At which biaxial strain in the (0001) plane does the minimum direct gap of LaMg2Te3F (P-6m2) come to 3.19 eV, within 0.01 eV? Calculations with PBE0@PBE in GPAW are used to answer this. The crystal structures were relaxed with PBEsol before these calculations. The available settings are limited to 0, +0.8, +1.6 and +2.4 %.

Starting at 0 %, the result is 3.34 eV. The first run used the setting at one end of the range. Its value was too high. Only settings on one side are left, so +0.8 % is next. It gives 3.29 eV. Fitting a straight line to the last two results puts the target near +2.40 %. The run is made at +2.4 %, the nearest available setting, giving 3.19 eV. This is within the tolerance, and the search ends here.